Search among 9 films with (010) faces for an ionisation energy of 6.1 eV within 0.1 eV, calculating one candidate at a time with rev-vdW-DF2 in VASP. All structures had been relaxed with PBEsol before these calculations.

Earlier calculations give the band gap of each candidate:

| candidate | crystal structure | film | band gap (eV) |
|---|---|---|---|
| Ba2LaSbO6(010) | C2/m | 6.1 Å | 1.6 |
| Y2ScGaN4(010) | Cm | 8.1 Å | 0.6 |
| Si2GeN4(010) | P2_1/m | 4.4 Å | 0.7 |
| ScInN2(010) | Pmmn | 9.1 Å | 1.4 |
| HfTiO4(010) | P2_12_12 | 10.1 Å | 2.8 |
| CdAs(010) | Pbca | 7.8 Å | 0.6 |
| Al4AsP3(010) | Cm | 3.9 Å | 2.1 |
| Ge3TeSeS(010) | Cm | 7.9 Å | 0.7 |
| Ge4Sn2Te3Se3(010) | Cm | 12.5 Å | 0.4 |

Among films with (010) faces, a larger band gap has mostly gone with a higher ionisation energy in earlier results. The choice follows this.

Start with ScInN2(010). Its ionisation energy is 4.4 eV.

The value lies below the target, and a candidate with a larger band gap is taken: HfTiO4(010) (2.8 eV), which gives 7.0 eV.

By a straight line through the last two points, the target lies near 2.3 eV in band gap. Al4AsP3(010) (2.1 eV) is nearest and gives 6.1 eV.

This crystal lies within tolerance of the target, and the search is complete.